Among 10 crystals that contain strontium, one was sought whose formation energy came to -0.5588 eV/atom, to within 0.1000 eV/atom. The candidates were calculated one by one with MACE-MPA-0, using MACE 0.3.16. The mean nearest-neighbour distance of each candidate was known from earlier calculations and is listed in the following table.

| candidate | structure | mean nearest-neighbour distance (Å) |
|---|---|---|
| SrAl2Si2 | P-3m1 | 2.66 |
| Sr4BiSb4P3 | I4mm | 2.74 |
| BaSrBi6 | P4/mmm | 3.58 |
| SrHgPBr | Pmm2 | 2.78 |
| BaSrHf2O6 | I-42m | 2.23 |
| SrTaRu2Si2 | P4mm | 2.59 |
| Sr2Hg2TeC | P-6 | 2.93 |
| Ba3SrNb2O9 | P6_3/mmc | 2.19 |
| BaSrCaMgSi2O8 | P3m1 | 1.85 |
| SrCaBr4 | R-3m | 3.12 |

Among crystals that contain strontium, a larger mean nearest-neighbour distance had mostly gone with a higher formation energy in earlier results. The choice of candidates followed this trend. A first calculation, for Ba3SrNb2O9, gave a formation energy of -2.9920 eV/atom. Since the result was too low, the search moved to SrCaBr4, a crystal with a larger mean nearest-neighbour distance of 3.12 Å. Its value was -2.2086 eV/atom. Too low a value led to BaSrBi6, whose mean nearest-neighbour distance of 3.58 Å was larger. The calculation gave -0.4738 eV/atom. With this, the crystal in question had been found, and the search concluded.